# The biaxial strain in the (11-20) plane at which ThRu3Si2 (P6/mmm) reaches a target density

Runs with PBEsol in the unnamed code are used to find the biaxial strain in the (11-20) plane at which ThRu3Si2 (P6/mmm) has a density of 10.161 g/cm³, to within 0.020 g/cm³. Calculations are available only at the following settings: 0, +1, +2 and +3 %.

The first setting tried is +3 %, and the value there is 9.845 g/cm³. As the result to date is too low, and because stretching a crystal usually lowers its density, the search moves to +2 %. This gives 9.948 g/cm³. A linear estimate based on the last two runs gives about -0.1 %. Taking the nearest available setting, 0 %, the result is 10.174 g/cm³. This value is acceptable, being within the tolerance, and the search concludes with three runs in all.

Below, the runs set out above are listed in full, in the order in which they were made.

| strain (%) | density (g/cm³) |
|---|---|
| 3 | 9.845 |
| 2 | 9.948 |
| 0 | 10.174 |